The share of Lu replaced by Sc at which Lu2AlGaO6 (R3) attains a volume per atom of 10.318 Å³, within 0.020 Å³, is sought through calculations with r2SCAN in the unnamed code. The runs are restricted to 0, 25, 50, 75 and 100 %.

A first calculation at 50 % yields 10.450 Å³.
This is too high, and the direction is not yet known, so a second run is made at 75 %, giving 10.326 Å³.
This meets the target within the tolerance and concludes the search.